### Matching a target volume per atom in In3BiO6 (R3) by varying the biaxial strain in the (11-20) plane

The target is a volume per atom of 14.014 Å³ for In3BiO6 (R3), to within 0.040 Å³. Runs with MACE-MPA-0 in MACE 0.3.16 at different values of the biaxial strain in the (11-20) plane are used to locate it. We were able to run the calculations at -1.2, 0, +1.2 and +2.4 %, and at no other settings.

At 0 %, the starting point, the result is 14.078 Å³. Because stretching a crystal usually gives it more volume, a result that is too high tells us which side of the range to try next. We therefore choose −1.2 % and obtain 13.900 Å³. Between −1.2 % and 0 % the result passes the target of 14.014 Å³, but neither of these neighbouring settings lands within the tolerance. The best available result is 14.078 Å³, from 0 %. Linear interpolation places the target at roughly −0.4 %.